Question: what biaxial strain in the (0001) plane gives MgZnO2 (P3m1) a minimum optical phonon frequency of 134.46 cm⁻¹, within 0.50 cm⁻¹? Runs at several settings with PBE in VASP 6.6.1 answer it. Only the following settings can be run: 0, +0.8, +1.6 and +2.4 %.

A first calculation at 0 % gives 129.78 cm⁻¹.

Next run: +1.6 %, which gives 136.94 cm⁻¹. It was chosen because the first run used a setting at one end of the range and gave too low a value, so all remaining candidates lie on one side.

A straight line through the last two runs reaches the target at about +1.05 %. The nearest available setting is +0.8 %, which gives 134.71 cm⁻¹.

The result falls within the tolerance. No further runs are needed.

The following table sets out each of these runs in the order in which it was made.

| strain (%) | min. optical phonon at Γ (cm⁻¹) |
|---|---|
| 0 | 129.78 |
| 1.6 | 136.94 |
| 0.8 | 134.71 |